Candidates from films with (001) faces with a required electron affinity

This search goes through 12 films with (001) faces to find one with an electron affinity of 0.85 eV within 0.20 eV. The calculations use PBEsol in GPAW 26.7.0, one crystal at a time.

For each candidate, the band gap is already known from previous calculations. The values are:

| candidate | crystal structure | film | band gap (eV) |
|---|---|---|---|
| CaSO4(001) | Cmcm | 7.0 Å | 5.527 |
| Na3PS4(001) | I-43m | 13.8 Å | 2.379 |
| KF(001) | rock salt | 5.3 Å | 5.219 |
| Sc2SnS2O3(001) | – | 10 Å, S at the surface | 0.627 |
| ZrHfO4(001) | P2_1/c | 5.4 Å | 3.569 |
| Rb2CuBr2Cl2(001) | Cmce | 7.1 Å | 0.470 |
| GeTe(001) | P4/nmm | 17.7 Å | 0.363 |
| SnF2(001) | P4_12_12 | 10.3 Å | 2.813 |
| CdS2(001) | Pa-3 | 9.4 Å | 0.997 |
| MgZn2O3(001) | Immm | 18.0 Å | 0.963 |
| SiGeO4(001) | C2 | 19.0 Å | 2.832 |
| Si(001) | diamond | 6.8 Å, H-capped | 1.556 |

For films with (001) faces, previous results indicate that the electron affinity is mostly smaller where the band gap is larger. This trend is used to choose candidates.

For Si(001), the first crystal calculated, the result is 3.68 eV. That is above the target, so we choose KF(001), whose band gap of 5.219 eV is larger. It gives 0.78 eV. The search is complete after two runs, with this crystal as the result.